Here we search for one setting. What share of Co replaced by Ru brings the lattice parameter c of Co3Ni2Si10 (Immm) to 19.0150 Å? We accept any result within 0.0200 Å. The runs use VASP with PBE. We can only run the calculation at a fixed set of settings. These are 0, 33.3, 66.7 and 100 %.

The first run is at 100 %. It gives 19.4725 Å.

We started at the extreme setting. The value was too high. So we can only move in one direction, and 66.7 % comes next. It gives 19.4476 Å.

We are closer, yet not there. Going further, to 0 %, we get 19.0093 Å.

This is within the tolerance, and the search ends. In total we made three runs.

For the exact target of 19.0150 Å, interpolation between the runs gives about 0.9 %.